The search ran over 9 crystals that contain silicon, looking for a Fermi velocity of 4.479 ×10⁵ m/s within 0.300 ×10⁵ m/s. Candidates were calculated one after another with HSE12 in the unnamed plane-wave code. The geometries came from an earlier relaxation with r2SCAN. For every candidate the mean atomic mass was on hand from the start, listed in the table below.

```
candidate  structure  mean atomic mass (u)
W2SiGe          Cmmm                   117
La2AlSi         Amm2                    83
Ta2SiGe         Cmmm                   116
Mo2SiGe         Cmmm                    73
Pt2Si         I4/mmm                   139
La2SiGe         Amm2                    95
La2ZnSi         Amm2                    93
Ti2SiGe         Cmmm                    49
La2InSi         Amm2                   105
```

We relied on a trend from earlier results for crystals that contain silicon: a higher mean atomic mass mostly came with a higher Fermi velocity.

Our first calculation was for Mo2SiGe and gave a Fermi velocity of 7.011 ×10⁵ m/s. It was too high, so we went for a crystal with a lower mean atomic mass. That was Ti2SiGe, at 49 u, and it came out at 4.642 ×10⁵ m/s. So this was the crystal we had been looking for.